We seek the pressure at which the lattice parameter a of RbCl (rock salt) comes to 6.5543 Å, within 0.0080 Å. Each run is a calculation with r2SCAN in VASP. Only the settings 0, 0.5, 1 and 1.5 GPa can be computed.

The first run, at 1.5 GPa, gives 6.4512 Å. At this stage the value is too low. Because pressure usually shortens the lattice parameters, the search moves to 0.5 GPa. The result is 6.5506 Å. This lies within the tolerance. The search ends here.